At which share of Se replaced by S does the volume per atom of InAgSe2 (I-42d) reach 28.0 Å³, within 0.2 Å³? Calculations with PBE in VASP answer this. Only the settings 0, 25, 50, 75 and 100 % are available for a run, and the search stays within them.

The first run, at 75 %, gives 26.1 Å³.
Too low, and with only one run we cannot yet choose a direction. At 50 %, the second run yields 27.0 Å³.
A linear estimate from the last two runs puts the target near 22 %. We run the nearest available setting, 25 %, and obtain 27.9 Å³.
The result falls within the tolerance, which completes the search.